At which biaxial strain in the (0001) plane does the in-plane stress of Cd4TeSe2S (P3m1) reach -0.381 GPa, within 0.080 GPa? Calculations with r2SCAN in VASP 6.6.1 answer this. Settings other than -1, -0.5, +0.5 and +1 % are not available.

At +0.5 %, the first result is 0.392 GPa. So far the value is too high, and more stretching needs more tensile stress. This points to -1 %, which gives -0.829 GPa. A straight line through the last two runs reaches the target at about -0.45 %. The nearest available setting, -0.5 %, gives -0.412 GPa. With -0.412 GPa at -0.5 %, the target is reached after three runs.